### The density of crystals that contain selenium: a screening

We search 13 crystals that contain selenium for one whose density equals 5.82 g/cm³ within 0.10 g/cm³. Each candidate in turn gets a calculation with revPBE+D3(BJ) in CP2K. Each candidate comes with a known mean atomic mass, as listed below:

| candidate | structure | mean atomic mass (u) |
|---|---|---|
| Zn2Cd3SeS4 | R3m | 67.52 |
| SiSe2 | rutile | 62.01 |
| Zn5CdSeS5 | P3m1 | 56.55 |
| Bi2Sb6Te10SeS | Pm | 126.78 |
| ZnSe | P4/nmm | 72.18 |
| Cd2TeSe | P-4m2 | 107.85 |
| Li3InSe2 | Cmme | 48.93 |
| Cd4TeSe3 | P-43m | 101.77 |
| Hg2SeS | P-4m2 | 128.05 |
| Zn2SeS | P-4m2 | 60.45 |
| Zn5TeSe4 | I-4m2 | 77.04 |
| AuBiSe2 | P3m1 | 140.97 |
| GaIn2Cu3Se6 | P-4m2 | 80.32 |

To choose among the candidates, the search uses what earlier results show for crystals that contain selenium, namely that a higher mean atomic mass mostly comes with a higher density.

We begin with Zn2SeS and obtain 4.84 g/cm³. This is too low, so the next candidate has a higher mean atomic mass: GaIn2Cu3Se6, with 80.32 u. It gives 5.71 g/cm³. Too low, so we pick a crystal with a higher mean atomic mass, namely Cd4TeSe3 at 101.77 u. It yields 5.68 g/cm³. The value for Cd4TeSe3 moves the wrong way. Clearly the mean atomic mass is not all that counts. Since the value is too low, we choose Cd2TeSe, with a higher mean atomic mass of 107.85 u. The calculation gives 5.74 g/cm³. This crystal is therefore the one the search looks for.